## Finding the strain along [0001] under uniaxial stress that gives In8AsP7 (R3) a chosen density

At which strain along [0001] under uniaxial stress does the density of In8AsP7 (R3) reach 5.293 g/cm³, within 0.004 g/cm³? Calculations with PET-MAD-S 1.6 in UPET 0.3.1 answer this. The choice is limited to -3.6, -2.4, -1.2 and 0 %, since runs are possible only there.

At 0 %, the first run gives 5.233 g/cm³.

−1.2 % comes next and gives 5.262 g/cm³. It was chosen because the value so far is too low and stretching a crystal usually lowers its density.

By a straight line through the last two points the target lies at about −2.5 %. The run at −2.4 %, nearest to it, gives 5.291 g/cm³.

That is close enough to 5.293 g/cm³. The search needed three runs in all.